Which of 12 crystals of space group P2 that contain oxygen has a formation energy of -3.447 eV/atom within 0.050 eV/atom? The formation energy is calculated with MACE-MPA-0 in MACE, one candidate at a time.

The mean atomic mass of each candidate is already known:

| candidate | mean atomic mass (u) |
|---|---|
| La2TaNbO8 | 56.6 |
| ZrSiGePbO8 | 43.9 |
| Li2ZnGe2O6 | 29.1 |
| LaScTa2O8 | 56.1 |
| Ta4SbAs3O16 | 55.3 |
| LuScTa2O8 | 59.2 |
| YTaNbInO8 | 50.5 |
| ZrHf2SiO8 | 50.4 |
| Sc2TaNbO8 | 41.0 |
| HfTi3O8 | 37.5 |
| Y2TaNbO8 | 48.3 |
| HfSiGeO6 | 41.7 |

Since earlier results for crystals of space group P2 that contain oxygen show that a higher mean atomic mass mostly goes with a lower formation energy, the choice follows this trend.

1. First, Li2ZnGe2O6 is calculated, giving -1.889 eV/atom.
2. A higher mean atomic mass should lower the result, so Ta4SbAs3O16 (55.3 u) is calculated next, giving -2.332 eV/atom.
3. Since the result is too high, we turn to a higher mean atomic mass and take La2TaNbO8 (56.6 u). It gives -3.352 eV/atom.
4. The value exceeds the target, so LuScTa2O8, with a higher mean atomic mass of 59.2 u, comes next and gives -3.418 eV/atom.

It is thus the crystal sought, identified after four runs.